Matching a given minimum direct gap among crystals that contain zinc

Among 13 crystals that contain zinc, the one with a minimum direct gap of 2.39 eV, within 0.05 eV, is sought. Candidates are calculated one after another with TASK, using GPAW 26.7.0. These calculations used structures relaxed in advance with PBEsol. For each candidate, the mean atomic mass is known in advance. The values are:

| candidate | structure | mean atomic mass (u) |
|---|---|---|
| ZnCdSe2 | R3m | 83.9 |
| ZnCdTe2 | P-4m2 | 108.2 |
| Zn2TeS | P-4m2 | 72.6 |
| HfZn2SiO6 | R3 | 43.3 |
| Sr2ZnN2 | I4/mmm | 53.7 |
| MgZn2Se3 | P3m1 | 65.3 |
| Zn4Te2SeS | Amm2 | 78.5 |
| ZnSe | zinc blende | 72.2 |
| TiZn2SiO6 | R3 | 30.3 |
| ZnPbSe2 | R3m | 107.6 |
| KLiZnTe2 | I-4m2 | 73.3 |
| ZnPbTe2 | R3m | 131.9 |
| ZnCd3S4 | P-43m | 66.4 |

Earlier results for crystals that contain zinc show that a higher mean atomic mass mostly goes with a smaller minimum direct gap. This tendency guided the choice of candidates.

For the first candidate, HfZn2SiO6, the minimum direct gap comes out as 5.29 eV. To lower the result, a candidate with a higher mean atomic mass is selected: ZnPbTe2 (131.9 u), giving 2.36 eV. As the result lies within the tolerance, the search ended with this crystal.